This record covers a search among 11 crystals of two elements for a band gap of 2.29 eV within 0.20 eV. The band gap of each candidate was calculated individually, using PBE0 in VASP. The crystal structures had been relaxed with LDA beforehand. Known values of the mean atomic mass for the candidates are tabulated below.

| candidate | mean atomic mass (u) |
|---|---|
| CdTe (zinc blende) | 120.0 |
| AlN (wurtzite) | 20.5 |
| GaN (wurtzite) | 41.9 |
| HgTe (wurtzite) | 164.1 |
| Ta2O5 (Pbam) | 63.1 |
| ZrO2 (I4_1/amd) | 41.1 |
| Si11C (R3) | 26.7 |
| FeS2 (Pnnm) | 40.0 |
| ZnTe (zinc blende) | 96.5 |
| HgTe (zinc blende) | 164.1 |
| TiO2 (rutile) | 26.6 |

Among crystals of two elements, earlier data showed mean atomic mass and band gap mostly moving in opposite directions: a higher mean atomic mass usually meant a smaller band gap. Candidates were picked accordingly. The initial candidate, TiO2, yielded a band gap of 4.19 eV. Since the value exceeded the target, ZnTe was chosen for its higher mean atomic mass of 96.5 u. The result was 3.09 eV. To bring the value down, a higher mean atomic mass was needed. CdTe, at 120.0 u, was calculated and returned 2.31 eV. This crystal satisfied the criterion, and the search was closed.